The task is to find the shear strain between [001] and [100] at which Ti2SiGe (Pmmm) has a Fermi velocity of 3.83 ×10⁵ m/s. A result within 0.01 ×10⁵ m/s counts. We use r2SCAN in VASP. Our choice is limited to 0, +1.5, +3 and +4.5 %. Any other setting is outside what we can compute.

We start at 0 %. The result is 3.92 ×10⁵ m/s.

We started at the extreme setting. The value was too high. So we can only move in one direction, and +1.5 % comes next. It gives 3.89 ×10⁵ m/s.

From a straight line through the last two results, we expect the target near +4.5 %. The nearest setting on offer is +4.5 %. There we get 3.77 ×10⁵ m/s.

Draw a straight line through the last two runs. It reaches the target at about +3.0 %. The nearest available setting is +3 %. It gives 3.83 ×10⁵ m/s.

The result lies within the tolerance. The search is over after four runs.

The runs above are summarised below. Read the table from top to bottom to follow the order of work.

<table>
<tr><th>strain (%)</th><th>mean Fermi velocity (×10⁵ m/s)</th></tr>
<tr><td>0</td><td>3.92</td></tr>
<tr><td>1.5</td><td>3.89</td></tr>
<tr><td>4.5</td><td>3.77</td></tr>
<tr><td>3</td><td>3.83</td></tr>
</table>